### Crystals that contain zinc with a given band gap

The search seeks, among 9 crystals that contain zinc, one with a band gap of 2.39 eV to within 0.08 eV, calculating each candidate in turn with PBE in GPAW. All structures are those obtained by prior relaxation with PBEsol.

For each candidate the mean atomic mass is known beforehand:

```
candidate	mean atomic mass (u)
ZnIn4CdSe8 (C2)	90.6
MgZn4O5 (Cm)	36.6
Zn2HgTe2Se (P3m1)	110.9
Zn4Te3Se (P3m1)	90.4
MgZnSe2 (Cm)	61.9
CdZnS2 (R3m)	60.5
Cu2ZnSnSe4 (I-42m)	78.4
MgZnCdTe3 (P3m1)	97.5
Zn3As2S2Cl8 (C2/m)	46.2
```

Earlier results for crystals that contain zinc show that those with a higher mean atomic mass mostly have a smaller band gap, which guides the choice of candidates.

The first calculation, of MgZnSe2, yields 1.88 eV.

To raise the result, Zn3As2S2Cl8, with a lower mean atomic mass of 46.2 u, is calculated next: 2.41 eV.

This meets the target of 2.39 eV within the tolerance, so the crystal is the one looked for.